Calculations with VASP at the PBEsol level were carried out candidate by candidate to find which of 12 films with (110) faces has a surface energy of 0.4 J/m² within 0.1 J/m². Table entries below give the mean nearest-neighbour distance of each candidate as known from earlier calculations.

```
candidate      crystal structure    film  mean nearest-neighbour distance (Å)
Mn2CoPd(110)              P4/mmm   8.3 Å                               2.4689
Rh3Te4(110)                 C2/m   7.6 Å                               2.5432
Na3Bi(110)                 Fm-3m  10.7 Å                               3.1866
ZrAlC2(110)               P4/mmm   4.6 Å                               2.1535
NiPdSi2(110)                P4mm   6.8 Å                               2.3547
LiHg(110)              CsCl type   9.2 Å                               2.8025
NiPt(110)                 P4/mmm   3.8 Å                               2.5137
CdAgSb(110)         half-Heusler   9.3 Å                               2.8023
BSi2As(110)                I-42d   7.2 Å                               2.0442
Hf2TiC2O(110)             I4/mmm   9.1 Å                               2.1419
WP(110)                   I4_1md   3.4 Å                               2.3825
GeSnSb2(110)               I-42d  11.5 Å                               2.8227
```

Earlier results for films with (110) faces show that those with a larger mean nearest-neighbour distance mostly have a lower surface energy. This guides the choice among the candidates.

The search starts with WP(110), which yields a surface energy of 2.2 J/m². With the result above the target, we turned to Na3Bi(110), whose mean nearest-neighbour distance of 3.1866 Å is larger, and found 0.4 J/m². Since this lies within the tolerance, this crystal is the one that was looked for, and two runs were needed in all.